**Finding the share of N replaced by As that gives TaMoN (P4/nmm) the wanted lattice parameter c**

This search looks for the share of N replaced by As that brings the lattice parameter c of TaMoN (P4/nmm) to 8.742 Å, within 0.400 Å, using r2SCAN in the unnamed plane-wave code. We can run at 0, 6.25, 12.5 and 25 %, nothing in between.

The first run, at 12.5 %, gives 7.925 Å. The value is below the target. A single run says nothing about direction, so 0 % is tried as well and gives 7.816 Å.

Reversing direction, the run at 25 % gives 9.868 Å. The target of 8.742 Å is bracketed by 12.5 % and 25 %, adjacent settings whose results both fall outside the tolerance. The nearer one is 12.5 % (7.925 Å). By straight-line interpolation the target would be reached at about 17.8 %.